Looking through crystals with the cubic Laves structure that contain cobalt for a suitable maximum zone-centre phonon frequency without LO shift

This part looks for a crystal among 10 crystals with the cubic Laves structure that contain cobalt whose maximum zone-centre phonon frequency without LO shift is 353 cm⁻¹, with a tolerance of 6 cm⁻¹. Candidates are calculated one after the other with PET-OMat-S, using UPET 0.3.1.

The table below lists the mean nearest-neighbour distance of each candidate, taken from earlier calculations.

\begin{tabular}{lr}
\hline
candidate & mean nearest-neighbour distance (Å) \\
\hline
TaCo2 & 2.512 \\
NbCo2 & 2.513 \\
ZrCo2 & 2.580 \\
HfCo2 & 2.565 \\
Co2Mo & 2.467 \\
MnCo2 & 2.489 \\
LuCo2 & 2.637 \\
SrCo2 & 2.790 \\
TiCo2 & 2.485 \\
YCo2 & 2.673 \\
\hline
\end{tabular}

Earlier results for crystals with the cubic Laves structure that contain cobalt show that those with a larger mean nearest-neighbour distance mostly have a lower value of the maximum zone-centre phonon frequency without LO shift. This was used to guide the choice of candidates.

1. TiCo2 is calculated first, with a result of 366 cm⁻¹.
2. This is too high, so the next candidate has a larger mean nearest-neighbour distance: TaCo2, with 2.512 Å. It gives 357 cm⁻¹.

This result is close enough to the target of 353 cm⁻¹, so the search ends with this crystal after two runs.